**How the strain along [010] under uniaxial stress controls the minimum direct gap of ZrGeO4 (P2_1/m)**

For ZrGeO4 (P2_1/m), the minimum direct gap depends on the strain along [010] under uniaxial stress. The aim is a minimum direct gap of 4.050 eV, within 0.006 eV. We calculate it with TPSS in VASP. Before these calculations, all structures were relaxed with PBE. Calculations are available only at the following settings: -2, -1, 0, +1 and +2 %.

The first setting is -1 %. It gives 3.986 eV.

This is too low. One run does not show which way to go. A second run is therefore made at 0 %. It gives 4.049 eV. The target of 4.050 eV is thus met. The search required two runs.